The aim here is to find the biaxial strain in the (001) plane at which NiSi (Pnma) has a volume per atom of 11.865 Å³, within 0.020 Å³, using PET-OMAD-S calculations in UPET. No intermediate settings are available, as runs are limited to -2, -1, 0, +1 and +2 %.

At 0 %, the initial run yields 11.826 Å³. Because stretching a crystal usually gives it more volume and the current value is too low, the workflow selects +2 % as the next setting. It returns 12.011 Å³. The runs at 0 % and +2 % fall on either side of the target. A run at +1 %, which lies between them, yields 11.920 Å³. The search ends without a match. Settings 0 % and +1 % are adjacent and bracket 11.865 Å³, yet both results fall outside the tolerance. Of the two, 0 % comes closest with 11.826 Å³, and linear interpolation places the target at roughly +0.4 %.

The table below lists every run described above, in the order in which it was carried out.

| strain (%) | volume per atom (Å³) |
|---|---|
| 0 | 11.826 |
| 2 | 12.011 |
| 1 | 11.920 |